Adjustment of the minimum direct gap of SiO2 (I-42d) through the strain along [110] under uniaxial stress

For SiO2 (I-42d), the strain along [110] under uniaxial stress is sought at which a minimum direct gap of 8.51 eV is obtained, with a tolerance of 0.01 eV. All runs were carried out with HISS in the unnamed plane-wave code. The settings accessible to the calculations are restricted to 0, +1, +2 and +3 %.

The first calculation, at 0 %, gives 8.55 eV.

Since the value at the extreme setting used first was too high, the search was continued on the only remaining side, with +2 %. A value of 8.43 eV was obtained.

The straight line through the two latest values crosses the target at roughly +0.7 %. Accordingly, +1 % is chosen as the nearest available setting, and 8.49 eV is obtained.

The search was ended without a match. Although 8.51 eV lies between the results of 0 % and +1 %, adjacent in the set of available settings, both deviate by more than the tolerance. The nearest value, 8.49 eV, was obtained with +1 %, and interpolation places the target at about +0.7 %.